We sought the isotropic strain at which the energy above the undeformed crystal of Pt (fcc) reaches 42 meV/atom, within 4 meV/atom, using r2SCAN calculations in the unnamed code. Only the settings +0.5, +1, +1.5, +2, +2.5 and +3 % can be computed.

The starting point was +3 %, which gave 91 meV/atom. So far the result is too high. It is known that the energy rises as the crystal is deformed further. The search therefore moves to +1.5 %. There the value is 24 meV/atom. The target falls between the values at +1.5 % and +3 %. A run at the intermediate setting +2.5 % gave 65 meV/atom. The runs at +1.5 % and +2.5 % enclose the target. The next run, at +2 %, gave 42 meV/atom. This lies within the tolerance of the target value. No further runs are needed.